The mean nearest-neighbour distance of TiNbW2C4 (Pmm2) depends on the pressure. We look for the pressure that gives 2.169 Å, within 0.001 Å. For this we run r2SCAN calculations in VASP 6.6.1. Only a fixed set of settings is available. These are 0, 5, 10 and 15 GPa.

We begin with 0 GPa. This gives 2.189 Å.

The last result was too high. The next step follows from the fact that pressure usually brings the atoms closer together. We therefore try 5 GPa. The run gives 2.179 Å.

The last two runs give a linear estimate of about 10.0 GPa. The nearest available setting is 10 GPa. There we get 2.169 Å.

The tolerance is met. The search took three runs in total.